### Searching crystals that contain silicon for a given minimum direct gap

Problem: from 9 crystals that contain silicon, find a crystal with a minimum direct gap of 1.99 eV (tolerance 0.20 eV). The minimum direct gap is computed with PBE+D2 in ABINIT 10.8.3 for one candidate at a time. The crystal structures were relaxed beforehand with PBE.

For all candidates the mean atomic mass is known in advance:

\begin{tabular}{lrr}
\hline
candidate & structure & mean atomic mass (u) \\
\hline
AlAgSi2N4 & I-4 & 30.9 \\
SiO2 & rutile & 20.0 \\
SiO2 & P6\_222 & 20.0 \\
Si7Sn & Pmm2 & 39.4 \\
Si7Ge & Pmm2 & 33.7 \\
SiO2 & P3\_221 & 20.0 \\
LiAlSi2N4 & I-4 & 18.3 \\
MgAl2SiO6 & P-6m2 & 20.2 \\
SiO2 & C222\_1 & 20.0 \\
\hline
\end{tabular}

For crystals that contain silicon, earlier results suggest that a higher mean atomic mass usually comes with a smaller minimum direct gap, so the choice follows that trend.

The first candidate is SiO2 (P6_222). Its minimum direct gap comes out as 5.76 eV. This is too high, so a crystal with a higher mean atomic mass is taken next: Si7Ge, with 33.7 u. It gives 0.70 eV. Linear estimate from the last two results: the target should lie at a mean atomic mass near 30.2 u. The closest remaining candidate is AlAgSi2N4, with 30.9 u. Its result is 2.54 eV. Taken together, the results so far and the rule that guided the search place the wanted crystal at a mean atomic mass between 30.9 u and 33.7 u. None of the untried candidates falls in that range, so the search ends without a match. The closest result was that of AlAgSi2N4, at 2.54 eV.